**Finding the biaxial strain in the (0001) plane that gives LuYO3 (P3m1) a chosen strain normal to the plane**

We look for the biaxial strain in the (0001) plane at which LuYO3 (P3m1) has a strain normal to the plane of -4.0 %, within 0.4 %, using CHGNet 0.3.0 in the chgnet package. Runs are possible only at the following settings: -3, -1.5, +1.5 and +3 %.

Our first run is at -3 %. It yields 3.9 %. So far the result is too high, and a crystal that is stretched in a plane usually gets thinner across it. That points to -1.5 % as the next setting. It gives 1.9 %. From the last two runs, a linear estimate places the target at about +2.9 %. At +3 %, the nearest available setting, we obtain -4.1 %. That is close enough to the target of -4.0 %, and the search stops.